## The volume per atom of ZnCd3Se2S2 (Pmm2) as a function of share of Cd replaced by Hg

The aim was to find the share of Cd replaced by Hg at which ZnCd3Se2S2 (Pmm2) has a volume per atom of 25.864 Å³, to within 0.020 Å³, using r2SCAN calculations in VASP. Calculations are available only at 0, 33.3, 66.7, 83.3 and 100 %, so the answer is limited to these settings.

A first calculation at 0 % yields 25.490 Å³. With the first run at an extreme setting giving too low a value, there was only one way to go, and 33.3 % was run next, giving 25.652 Å³. A straight line through the last two runs reaches the target at about 77 %. The nearest available setting is 83.3 %, which gives 25.897 Å³. Between 33.3 % and 83.3 % the value passes the target, so 66.7 % is chosen next. The result is 25.819 Å³. The search ends without a match. The settings 66.7 % and 83.3 % are neighbours, and the target of 25.864 Å³ falls between their results, yet both miss the tolerance. The closest result, 25.897 Å³, comes from 83.3 %. Interpolating linearly between the two suggests about 76 %.